Using PBE in VASP 6.6.1, we search for the share of Si replaced by Ge that gives Mg2Si (antifluorite) a volume per atom of 21.4 Å³, within 0.1 Å³. The choice is limited to 0, 25, 50, 75 and 100 %, because runs were possible only at these settings.

We start at 100 %, which gives 22.0 Å³.

With the first run at the limit of the range and its value too high, only the settings on the far side were left to try. 50 % came next and gave 21.7 Å³.

This moved toward the target without reaching it, so we go further to 25 %, which gives 21.6 Å³.

The last step went the right way but not far enough, so the next run is at 0 %, further on. It gives 21.4 Å³.

The difference from the target is within the tolerance, and the search was complete after four runs.